Finding a crystal with a chosen effective electron mass among crystals of space group Pmm2

The goal is to find which of 12 crystals of space group Pmm2 has an effective electron mass of 0.372 mₑ, within 0.020 mₑ. The effective electron mass is calculated with LAK in VASP, one candidate at a time. The next table shows one value per candidate. It is the minimum direct gap, taken from earlier calculations.

| candidate | minimum direct gap (eV) |
|---|---|
| Ba2ScTaO6 | 2.28 |
| ZrHfSn2O6 | 2.43 |
| CaHf2PbO6 | 3.91 |
| Ca3SbAs | 1.31 |
| ZrHfGe2O6 | 2.36 |
| KScZr2O6 | 4.40 |
| MgZn3Te4 | 1.99 |
| ScTaPb2O6 | 3.40 |
| KScSn2O6 | 2.48 |
| ZrHfPb2O6 | 3.06 |
| KScHf2O6 | 4.41 |
| Al4SbAs3 | 1.52 |

Among crystals of space group Pmm2, a larger minimum direct gap mostly goes with a larger effective electron mass. This is known from earlier results. It helps us choose the next candidate.

1. The first candidate is KScZr2O6. Its effective electron mass comes out as 0.830 mₑ.
2. This is too high. The next choice is ZrHfSn2O6, which has a smaller minimum direct gap of 2.43 eV. Its result is 0.349 mₑ.
3. I drew a straight line through the last two results. It meets the target at a minimum direct gap of roughly 2.52 eV. KScSn2O6 is nearest to this, with 2.48 eV, and gives 0.328 mₑ.
4. Against the rule of thumb, KScSn2O6 moved the result away from the target. This shows that the minimum direct gap is not all that counts. The search is not finished yet. Since the value is too low, the search moves to a larger minimum direct gap. The next candidate is ZrHfPb2O6, with 3.06 eV. It gives 0.345 mₑ.
5. A straight line through the last two results puts the target at a minimum direct gap of about 3.98 eV. Of the remaining candidates, CaHf2PbO6 comes nearest, with 3.91 eV. It gives 0.857 mₑ.
6. Following a linear estimate, the target should lie at a minimum direct gap of about 3.10 eV. No remaining crystal is closer to this than ScTaPb2O6, at 3.40 eV. Its result is 0.359 mₑ.

This crystal meets the target. No further candidates need to be checked.